This section searches for the strain along [001] under uniaxial stress that gives In4Cu (I4/mmm) a volume per atom of 23.730 Å³, within 0.010 Å³, using PBE in VASP 6.6.1. The available settings are 0, +1, +2 and +3 %. Calculations at any other setting cannot be requested.

A first run at 0 % yields 23.601 Å³. So far the result is too low, and stretching a crystal usually gives it more volume. The search therefore moves to +1 %, on the side that corrects this, and obtains 23.671 Å³. The linear estimate from the last two runs is about +1.8 %, so the next run is at +2 %, the nearest available setting. It gives 23.728 Å³. Since this is close enough to 23.730 Å³, within the tolerance, no further runs are needed. The search took three runs in total.